Cd (hcp): pressure required for a given lattice parameter c

Objective: a lattice parameter c of 5.4161 Å ± 0.0200 Å for Cd (hcp), reached by adjusting the pressure. Method: PET-OMAD-S, run in UPET 0.3.1. Only 0, 1.5, 3 and 4.5 GPa are available as settings for the runs.

The initial calculation is made at 0 GPa and returns 5.5421 Å. The result so far is too high, and pressure usually shortens the lattice parameters. On that basis the search continues with 3 GPa, which returns 5.3002 Å. Fitting a straight line to the last two results puts the target near 1.6 GPa. A run at 1.5 GPa, the nearest available setting, yields 5.4227 Å. That meets the target of 5.4161 Å within the set tolerance, so no further runs are needed.